In this example we ask which of 14 crystals of space group Pmm2 that contain phosphorus has a shear modulus of 26 GPa, within 1 GPa. The shear modulus is calculated for one candidate at a time, using PET-MAD-S 1.6 in UPET. The following table gives the mean nearest-neighbour distance for every candidate. These values were obtained in earlier calculations.

```
candidate	mean nearest-neighbour distance (Å)
Ga2In2Bi3P	2.632
In4SbAsP2	2.616
Al3Ga3AsP5	2.372
AlGaBiP	2.501
Al4SbAsP2	2.441
Al2B4AsP5	2.068
Al3InSb2P2	2.499
In2B2AsP3	2.183
Al3InSb2AsP	2.513
AlInAsP	2.491
In4B4As3P5	2.205
AlGaInAsP2	2.414
Ba2Li2AsP	2.842
InBAsP	2.204
```

To choose among the candidates, we can draw on earlier results for crystals of space group Pmm2 that contain phosphorus. In these, crystals with a larger mean nearest-neighbour distance mostly have a lower shear modulus.

Our starting candidate is AlInAsP, whose shear modulus is found to be 34 GPa. We are above the target, so we look for a larger mean nearest-neighbour distance. The choice falls on In4SbAsP2, with 2.616 Å, which gives 26 GPa. With this result we have found the crystal we were looking for, and no further candidates need to be examined.